This search covered 12 crystals of space group P-6 that contain arsenic and sought a lattice parameter c of 3.939 Å, within 0.030 Å. Each candidate was calculated individually with PBE using VASP.

The previously known mean atomic mass of the candidates is tabulated below.

```
candidate     mean atomic mass (u)
Nd2Fe12As4P3                 64.34
Lu2Ni12As7                   75.18
Dy2Ni12As7                   73.99
Cr12AsP6                     46.56
PrNdNi12As7                  72.09
Nd2Fe3Ni9As7                 71.84
Mg3Hg3As2P                   95.06
Dy5Mn9As7                    87.21
Ca3Hg3As2P                  100.31
Pr2Ni12As7                   71.93
Sr3Hg3As2P                  116.16
Ba3Hg3As2P                  132.73
```

The selection relied on a trend observed earlier for crystals of space group P-6 that contain arsenic: where the mean atomic mass was higher, the lattice parameter c was mostly larger as well.

First, 3.418 Å was obtained for Cr12AsP6.

This result was too low, so a crystal with a higher mean atomic mass was taken next: Dy5Mn9As7, with 87.21 u, gave 3.921 Å.

The result met the target of 3.939 Å within the tolerance, and this crystal was taken as the one sought.